# Finding the share of S replaced by Se that gives NiPS3 (single layer) a target maximum atomic spin moment

The search looks for the share of S replaced by Se that brings the maximum atomic spin moment of NiPS3 (single layer) to 1.152 μB within 0.005 μB, using PBE calculations in CP2K 2026.2. Calculations can be run at 0, 33.3, 66.7, 83.3 and 100 % and at no other settings.

Starting at 83.3 %, the result is 1.143 μB. This is too low, and one run does not show which way to go, so a second run is made at 33.3 %. It gives 1.204 μB. Since the results at 33.3 % and 83.3 % bracket the target, 66.7 % is tried next and gives 1.168 μB. The search ends without a match: the results for 66.7 % and 83.3 %, adjacent settings, lie on either side of 1.152 μB, yet both miss the tolerance. 83.3 % comes closest, giving 1.143 μB. Interpolating linearly between them gives about 77 %.